## Crystals of space group P2/m: finding a crystal by its mean nearest-neighbour distance

Among 11 crystals of space group P2/m, find one with a mean nearest-neighbour distance of 2.5304 Å to within 0.0100 Å. Each candidate needs its own optB88-vdW calculation in SIESTA. We start from the mean atomic mass, which is known for all candidates:

```
candidate  mean atomic mass (u)
ZrSnS4                     56.4
LaAlAu3Si                 130.8
ReSnS4                     72.2
WSnSe4                    103.1
HfTiCr2N4                  48.3
ReSnTe4                   135.9
HfSnS4                     70.9
NiPtRu2                   114.0
TiSnSe2S2                  64.8
WSnSe2S2                   87.4
TiSnS4                     49.1
```

Earlier work on crystals of space group P2/m helps here. In those crystals, the mean nearest-neighbour distance mostly rises as the mean atomic mass rises. So we pick candidates accordingly.

We begin with WSnSe4. It gives 2.6092 Å.

A lower mean atomic mass should bring the value down. So we try ReSnS4, at 72.2 u. The result is 2.4437 Å.

The last two results, joined by a straight line, point to a mean atomic mass of roughly 88.4 u. Next: WSnSe2S2 (87.4 u), result 2.5298 Å.

This is the crystal we were looking for.